Among 11 crystals that contain lead, we look for a minimum direct gap of 4.06 eV, allowing 0.10 eV. Candidates are calculated one after another with PBE+D3(BJ) in GPAW 26.7.0. For each candidate, the formation energy is already known from earlier calculations:

| candidate | structure | formation energy (eV/atom) |
|---|---|---|
| SnPbAsP | R3m | 0.083 |
| CdPbI4 | P3m1 | -0.901 |
| Si4PbC5 | I-4 | 0.097 |
| SnPbSbP | R3m | 0.137 |
| Ca2SnPbF8 | P4mm | -3.002 |
| MgPbSeS | P-6m2 | -0.693 |
| ZnPb2I6 | P3m1 | -0.856 |
| BaPbF4 | P4/nmm | -3.091 |
| CdPbTe2 | R3m | -0.137 |
| HgPb2I6 | P3m1 | -0.815 |
| PbI2 | P3m1 | -0.945 |

Among crystals that contain lead, a higher formation energy has mostly gone with a smaller minimum direct gap in earlier results. We use this to pick candidates.

The first candidate is ZnPb2I6, with a minimum direct gap of 1.80 eV. The value is too low, and BaPbF4, having a lower formation energy of -3.091 eV/atom, is therefore examined. It gives 4.10 eV. The target is met by BaPbF4, with 4.10 eV, after two runs.